# Selecting a crystal by its ionisation energy from among films with (11-20) faces

We search 11 films with (11-20) faces for one whose ionisation energy equals 5.5 eV within 0.1 eV. Each candidate requires a calculation with WC, carried out in SIESTA. Structural relaxation was carried out beforehand, with PBE.

For each candidate, the band gap has already been calculated. These values are collected in the following table.

```
candidate         crystal structure    film  band gap (eV)
Ga2InAs3(11-20)                P3m1   4.2 Å          1.621
HfSiC2(11-20)                   R3m   9.9 Å          0.753
Na2TaNbO6(11-20)                R-3   5.5 Å          3.354
SrGa2H2(11-20)                P-3m1   4.4 Å          0.310
HgSnCO(11-20)                   R3m  14.5 Å          0.244
InCuSeS(11-20)                 P3m1   6.0 Å          0.483
MgZnO2(11-20)                  P3m1   9.9 Å          2.091
AlInBAs3(11-20)                P3m1   7.9 Å          0.862
TiSiC2(11-20)                  P3m1   6.4 Å          0.843
LiNbO3(11-20)                   R3c  10.4 Å          3.030
MgZnCdTe3(11-20)               P3m1   6.8 Å          1.968
```

For films with (11-20) faces, earlier results indicate that a larger band gap mostly goes with a higher ionisation energy, and the choice of candidates is guided by this.

1. The search opens with TiSiC2(11-20). Its ionisation energy is 4.4 eV.
2. Too low. We move to a larger band gap and take MgZnO2(11-20), whose band gap is 2.091 eV. The result is 5.5 eV.

This agrees with the target of 5.5 eV within the tolerance, which identifies the crystal sought after two runs.